I am looking for a crystal among 13 crystals of space group I4/mmm that contain copper whose mean nearest-neighbour distance is 2.506 Å, give or take 0.006 Å. Each candidate is calculated separately with EAM in LAMMPS.

Known values of the mean atomic mass for all candidates:

```
candidate,mean atomic mass (u)
Cu3Au,97
Ni3Cu,60
Cu2AgPt,108
CoCu2Ag,73
Cu4Ag5,88
Cu3Pd,74
Al10CuPt4,74
Ta2Cu3,111
Ni5Cu3,61
CuAu2,152
Al2Cu,39
Co3Cu,60
Cu2Au,108
```

Earlier results for crystals of space group I4/mmm that contain copper show that those with a higher mean atomic mass mostly have a larger mean nearest-neighbour distance. I used this to guide the choice.

I began with Cu4Ag5. Its mean nearest-neighbour distance comes out as 2.670 Å. That is too high, so the next candidate should have a lower mean atomic mass. I chose Ni3Cu, whose mean atomic mass is 60 u. It gives 2.505 Å. This is the crystal I was looking for, so the search ends here.